We search 13 crystals that contain hafnium for one with an elastic constant C12 of 91.1 GPa to within 4.0 GPa, running MACE-MPA-0 calculations in MACE one candidate at a time. Earlier work has given us the volume per atom for all candidates, shown in the following table.

```
candidate	volume per atom (Å³)
HfRuPb2O6 (Fm-3m)	13.56
HfNb2CN2 (P-3m1)	11.37
Hf2GeO6 (P-3m1)	10.37
ZrHfAl4C5 (R3m)	12.08
SrHf2PbO6 (P4/mmm)	14.28
Lu2MgHfO6 (R3)	12.63
HfTiNbN3 (I4mm)	10.89
HfTiTa2Si4 (R3m)	16.98
Ba3Hf2SnO9 (P-3m1)	14.76
HfGe2SnO6 (P4/m)	12.87
ZrHf3CN3 (I4mm)	11.92
HfTa3As2C2 (P3m1)	14.59
ZrHfSiC (P4/mmm)	16.23
```

We let earlier results for crystals that contain hafnium guide the choice. In those, the ones with a larger volume per atom mostly have a lower elastic constant C12. The search begins with HfNb2CN2, which gives 185.7 GPa. We need to come down, so we try a larger volume per atom: Ba3Hf2SnO9 at 14.76 Å³, which gives 88.4 GPa. With this result within the tolerance, we have found our crystal after two runs in total.